## Choosing one of the crystals that contain hafnium by its formation energy

I tried to identify which of 13 crystals that contain hafnium has a formation energy matching -1.01 eV/atom within 0.10 eV/atom. For this I ran PBE calculations in VASP, one candidate at a time.

From earlier calculations, I already knew the volume per atom of each candidate. These values are listed here:

| candidate | structure | volume per atom (Å³) |
|---|---|---|
| HfFePd | P-62c | 16.52 |
| HfAl | P4/mmm | 18.84 |
| BaHfMn2O6 | R3 | 12.82 |
| HfSiSnC | Pmm2 | 18.51 |
| HfWO2 | P-6 | 12.03 |
| Zr2HfWSi4 | Pm | 16.62 |
| HfSi2GeO8 | P3m1 | 21.18 |
| HfPtSi2 | Pmn2_1 | 15.67 |
| HfTi2MoO8 | P422 | 10.29 |
| Hf3TiO8 | P4/mmm | 10.54 |
| BaEuHfTiO6 | F-43m | 13.46 |
| CaMg4Hf | P-6m2 | 24.66 |
| HfNb3N4 | Pm-3m | 11.00 |

Since earlier results for crystals that contain hafnium show that a larger volume per atom mostly means a higher formation energy, I used the volume per atom to decide where to look next.

I began the search with HfSiSnC and obtained 0.39 eV/atom.

Because the result was too high, I looked for a smaller volume per atom and chose BaEuHfTiO6 at 13.46 Å³. I got -3.24 eV/atom.

I drew a straight line through my last two results, which reaches the target at a volume per atom of roughly 16.56 Å³. I therefore chose HfFePd, whose volume per atom is 16.52 Å³, and got -0.25 eV/atom.

The straight line through the two most recent results meets the target at a volume per atom of about 15.74 Å³. The nearest candidate still left was HfPtSi2 (15.67 Å³), which gave -0.62 eV/atom.

In the end, the search gave no crystal in the range I needed. My results and the search rule placed the wanted volume per atom between 13.46 Å³ and 15.67 Å³, and none of the candidates still open to me has a value there. The nearest result I obtained belongs to HfPtSi2, with -0.62 eV/atom.